### Screening crystals that contain arsenic for a target density

Which of 16 crystals that contain arsenic has a density of 4.88 g/cm³, within 0.20 g/cm³? We calculate the density one candidate at a time with r2SCAN+rVV10 in VASP 6.6.1. For all candidates, the mean atomic mass is known in advance:

| candidate | structure | mean atomic mass (u) |
|---|---|---|
| Ga2InSbAs2 | P3m1 | 87.64 |
| AlGa2As2N | Imm2 | 55.05 |
| Ge2As2Te5 | P-3m1 | 103.68 |
| CaMn2AsP | P3m1 | 51.17 |
| ScAsTe2Se | R3m | 90.81 |
| Ga2AsP | Pmn2_1 | 61.34 |
| PbSbAsO6 | P312 | 55.54 |
| TaNb3Sb2As2 | Cm | 106.63 |
| AlGaIn2As4 | P-42m | 78.25 |
| Bi4AsTe4Br | C2/m | 150.11 |
| B3AsN2 | R32 | 22.56 |
| AlInAs2 | P-4m2 | 72.91 |
| AlBAsN | Amm2 | 31.68 |
| As2Te2Se | R-3m | 96.80 |
| SnAsBr | P3m1 | 91.18 |
| Au3AsSeS2 | Cm | 115.56 |

We are guided by a trend from earlier results for crystals that contain arsenic: a higher mean atomic mass mostly comes with a higher density. The first result, for Ge2As2Te5, is 6.26 g/cm³. To bring the value down, the search moves to a lower mean atomic mass and takes AlGaIn2As4 (78.25 u), which gives 5.14 g/cm³. By a linear estimate the target lies at a mean atomic mass of about 72.35 u. AlInAs2 (72.91 u) is the nearest candidate left and gives 4.79 g/cm³. This crystal fits the search, and no further candidates need to be checked.